# Looking through crystals that contain aluminium for a given density

Which of these 12 crystals that contain aluminium has a density of 14.43 g/cm³, within 0.20 g/cm³? The density is calculated for one candidate at a time with r2SCAN in the unnamed plane-wave code. For guidance, here is the known mean atomic mass of each candidate.

```
candidate       structure  mean atomic mass (u)
Ta2AlW           P4_2/mmc                 143.2
Ti3Al3CoIr2Ru3       Imm2                  80.9
Y3Mg2Al             P-3m1                  57.1
AlGa3SbP3            Pmm2                  56.4
AlAg2                Cmcm                  80.9
AlGa3Sb2As2          Cmm2                  78.7
Ti3Al2N5             C2/m                  26.8
MnAlNiRh             Pmmm                  60.9
AlCoCuRu             P4mm                  62.6
Zr4Al3Ga             Pmmm                  64.4
Zr3Al               Pm-3n                  75.2
BaAlSi              P-6m2                  64.1
```

We can use a trend seen before in crystals that contain aluminium: a higher mean atomic mass mostly comes with a higher density. It points to the next candidate.

The search opens with Zr4Al3Ga, whose density is 5.61 g/cm³. The value falls short, so we pick Ta2AlW, with a higher mean atomic mass of 143.2 u. Its result is 14.32 g/cm³. That matches 14.43 g/cm³ within the tolerance, so this is our crystal.